### Searching crystals of three elements for a target mean nearest-neighbour distance

We look for a crystal among 9 crystals of three elements whose mean nearest-neighbour distance is 2.1191 Å, to within 0.0300 Å. Candidates are calculated one by one with PBEsol in VASP.

The table below gives the mean atomic mass of every candidate, which is known beforehand.

| candidate | mean atomic mass (u) |
|---|---|
| BaVO3 (cubic perovskite) | 47.3 |
| GaAuO2 (P6_3/mmc) | 74.7 |
| LiGaGe (half-Heusler) | 49.8 |
| Pb5TeSe4 (I-4m2) | 147.9 |
| Cr6InSi (Pm-3) | 56.9 |
| CuAg2Pb (Pmn2_1) | 121.6 |
| Lu3AsSe3 (R3m) | 119.5 |
| Zr2CN (P-3m1) | 52.1 |
| Zr5AgSn3 (P6_3/mcm) | 102.2 |

We rely on a trend seen in earlier results for crystals of three elements. Those with a higher mean atomic mass mostly have a larger mean nearest-neighbour distance.

1. We start with LiGaGe. Its mean nearest-neighbour distance is 2.5711 Å.
2. The result lies above the target, so the search moves to a lower mean atomic mass. BaVO3, at 47.3 u, gives 2.1107 Å.

The search therefore ends with this crystal.